Crystals that contain nickel: screening by maximum atomic spin moment

The question here is which of the 8 crystals that contain nickel comes to a maximum atomic spin moment of 2.78 μB, to within 0.05 μB. Calculations are done one candidate at a time, with BLYP in SIESTA. All structures were relaxed with PBEsol in an earlier step, and were not relaxed again for these calculations.

The candidates and their densities of states near the Fermi level, as obtained in earlier calculations, are as follows:

| candidate | structure | DOS within 0.2 eV of the Fermi level (states/eV per atom) |
|---|---|---|
| FeCo2NiB2 | Cm | 1.02 |
| FeNi | P4/mmm | 1.06 |
| Fe2NiPt | Pmmm | 0.59 |
| FeNi3 | Cu3Au type | 0.72 |
| NiCu | R-3m | 0.87 |
| CoNiRu2 | P3m1 | 1.20 |
| Fe6NiPt | P-6m2 | 1.51 |
| FeCoNi | I4mm | 1.10 |

For crystals that contain nickel, earlier results link a higher density of states near the Fermi level to a smaller maximum atomic spin moment in most cases, so candidates were chosen with this in mind.

The search begins with CoNiRu2, whose maximum atomic spin moment comes out at 1.40 μB.

Too low. Moving to a lower density of states near the Fermi level, the search takes FeNi3, at 0.72 states/eV per atom, which returns 2.77 μB.

The result lies within the tolerance, which makes this the crystal being looked for.